**Tuning the volume per atom of TaNbVN3 (P3m1) by strain along [0001] under uniaxial stress**

The aim is to find the strain along [0001] under uniaxial stress that gives TaNbVN3 (P3m1) a volume per atom of 10.192 Å³, to within 0.010 Å³. Runs with PET-OMat-S in UPET 0.3.1 settle the question. Runs are available only at the following settings: -1.5, 0, +1.5 and +3 %.

Starting at 0 %, the calculation gives 10.282 Å³. So far the result is too high. It is known that stretching a crystal usually gives it more volume, which points the search toward -1.5 %. That run gives 10.188 Å³. The result lies within the tolerance, and the search is finished. An interpolation between the runs puts the point of exactly 10.192 Å³ at about -1.44 %.